From 14 crystals of space group P3m1, a crystal with an elastic constant C33 of 73 GPa, within 5 GPa, is to be found. Candidates are calculated singly with PBE+D3(BJ) in CP2K 2026.2.

Values of mean nearest-neighbour distance already calculated for the candidates are collected in the following table.

| candidate | mean nearest-neighbour distance (Å) |
|---|---|
| Sn2SeS3 | 2.6291 |
| Hg2AsCl | 2.6557 |
| Cd2AsCl | 2.6265 |
| InAlSb2 | 2.7150 |
| In3AsP2 | 2.5728 |
| Al3As2P | 2.4069 |
| GaIn2Sb3 | 2.7597 |
| Ge3C | 2.1561 |
| Al2GaSb3 | 2.6671 |
| ZnHgSe2 | 2.5206 |
| Cd2HgSeS2 | 2.5741 |
| AlInSbP | 2.4932 |
| AlIn2As3 | 2.5481 |
| Al2SbAs | 2.5192 |

For crystals of space group P3m1, earlier calculations indicate that the elastic constant C33 is mostly lower where the mean nearest-neighbour distance is larger. Candidates are selected with this in mind.

First, AlInSbP is calculated. Its elastic constant C33 is 123 GPa. Since the value is too high, Cd2AsCl is calculated next for its larger mean nearest-neighbour distance of 2.6265 Å. The result is 31 GPa. A linear estimate from the last two results places the target near a mean nearest-neighbour distance of 2.5656 Å. The closest remaining candidate, In3AsP2 at 2.5728 Å, yields 113 GPa. A straight line through the last two results puts the target at a mean nearest-neighbour distance of about 2.5990 Å. Cd2HgSeS2 comes nearest among those left (2.5741 Å) and gives 82 GPa. The search was ended without a match. From the results obtained and the rule applied in the search, the wanted crystal is expected to have a mean nearest-neighbour distance between 2.5741 Å and 2.6265 Å, but none of the untried candidates falls in this range. The closest value was found for Cd2HgSeS2, at 82 GPa.